Using the unnamed code with LDA, we determine the biaxial strain in the (001) plane at which the volume per atom of KCoO2 (P4/nmm) comes to 13.455 Å³, allowing a tolerance of 0.020 Å³. Runs are limited to 0, +1, +2 and +3 %, and no intermediate settings are available.

The first run, at +3 %, gives 13.621 Å³.

Physically, stretching a crystal usually gives it more volume. As the value so far is too high, the next run was made with +2 %, which yields 13.451 Å³.

With 13.451 Å³ at +2 %, the target is reached, and the search stops after two runs.